We sought, among 12 crystals that contain boron, a crystal with a density of 9.40 g/cm³ to within 0.20 g/cm³. Candidates were calculated one after another with PBEsol using VASP. The mean atomic mass of each candidate is already known and is listed below.

```
candidate        mean atomic mass (u)
Mn2AlB2 (Cmmm)                   31.7
WB4 (Immm)                       45.4
Mo3B (Cmcm)                      74.7
B4C3 (R-3m)                      11.3
FePtB (Ima2)                     87.2
B6Bi (R-3m)                      39.1
Zr4BS2N (P-3m1)                  56.7
AlBSb2 (P-4m2)                   70.3
ScBN2 (Pmc2_1)                   20.9
AlIn2BP4 (Cm)                    48.9
GaBSO2 (Ima2)                    28.9
LaPd3B (Pm-3m)                   93.8
```

The choice of candidates was guided by earlier results for crystals that contain boron, in which a higher mean atomic mass mostly goes with a higher density. The first candidate, AlIn2BP4, gives a density of 4.00 g/cm³. The value lies below the target. The next candidate, LaPd3B, has a higher mean atomic mass of 93.8 u and gives 9.48 g/cm³. This crystal thus satisfies the target of 9.40 g/cm³ within the tolerance and is the one sought.